Setting the band gap of In2Ge2O7 (C2/m) by pressure

At which pressure does the band gap of In2Ge2O7 (C2/m) reach 2.24 eV, within 0.03 eV? Calculations with PBE in VASP are used to find out. The available settings are limited to 0, 3, 6 and 12 GPa.

The first run, at 6 GPa, gives 2.08 eV. This is too low, and the right direction is not yet known. At 3 GPa, the second run gives 1.92 eV. That moved away from the target. Turning to the other side, the run at 12 GPa gives 2.25 eV. That falls within tolerance, which finishes the search in three runs.